Search for TaSi2C3 (P3m1): at what biaxial strain in the (0001) plane is the volume per atom equal to 11.75 Å³, within 0.02 Å³? Each run is a PBEsol calculation in VASP 6.6.1. Runs are available only at -1, -0.5, 0, +0.5 and +1 %.

The search starts at +0.5 %. The result is 11.66 Å³. The value so far is too low. Since stretching a crystal usually gives it more volume, the next setting is +1 %. It gives 11.75 Å³. This meets the target of 11.75 Å³. No further runs.